## Finding the biaxial strain in the (0001) plane at which TiMoTe2Se2 (P3m1) reaches a target density

Target: a density of 6.33 g/cm³ for TiMoTe2Se2 (P3m1), within 0.01 g/cm³. Setting to vary: biaxial strain in the (0001) plane. Each value is calculated with rev-vdW-DF2 in VASP 6.6.1. The setting is limited to a fixed set. It can take 0, +0.8, +1.6 and +2.4 %, and nothing in between.

We start at +1.6 %. The result is 6.40 g/cm³.

The current result is too high. We know that stretching a crystal usually lowers its density. So we move to +2.4 %. The result there is 6.33 g/cm³.

This is within the tolerance. The search ends after two runs.